The question here concerns HfSn3O8 (C2/m): what share of Sn replaced by Ge brings its lattice parameter c to 4.5746 Å, give or take 0.0100 Å? Calculations with SevenNet-l3i5, carried out in SevenNet 0.13.0, provide the answer. Runs can be made at 0, 33.3, 66.7 and 100 %, but not at values in between or beyond these.

A first calculation at 0 % returns 4.8357 Å.
An extreme setting was used for the first run, and the value it produced is too high. This leaves settings on one side only, and the natural next step is 66.7 %. That run gives 4.6902 Å.
Since the value moved toward the target but fell short, we go on to 100 % and obtain 4.5811 Å.
Since this is within the tolerance, no further runs are needed, and the search ends after three runs.